## Step by step: screening crystals that contain lanthanum for their density

Using PBE in VASP 6.6.1, we calculate the density of one candidate at a time, looking among 9 crystals that contain lanthanum for one that gives 8.54 g/cm³ within 0.10 g/cm³.

The table below gives the mean atomic mass of each candidate, which we know beforehand.

| candidate | structure | mean atomic mass (u) |
|---|---|---|
| La4P3N | Pm-3m | 83 |
| La3ScAl2O9 | P4/mmm | 44 |
| LaLuO3 | I4/mcm | 72 |
| LaAuSi | I4_1md | 121 |
| LaTiSi2 | Pmn2_1 | 61 |
| LaPd2Sb2 | P4/nmm | 119 |
| LaAlGaAu3 | P2/m | 138 |
| LaMoGe3 | P6_3/mmc | 91 |
| LaTaSn2O6 | R-3 | 65 |

Earlier results for crystals that contain lanthanum show that those with a higher mean atomic mass mostly have a higher density. We can use this to guide our choice. Starting with LaAlGaAu3, we get a density of 11.23 g/cm³. The result is above the target. Following the rule of thumb, we move to a lower mean atomic mass and choose LaMoGe3 (91 u), which gives 7.47 g/cm³. To bring the value up toward the target, we try LaPd2Sb2, with a higher mean atomic mass of 119 u. The result is 8.48 g/cm³. We are now close enough to the target of 8.54 g/cm³, and this crystal is the one we wanted.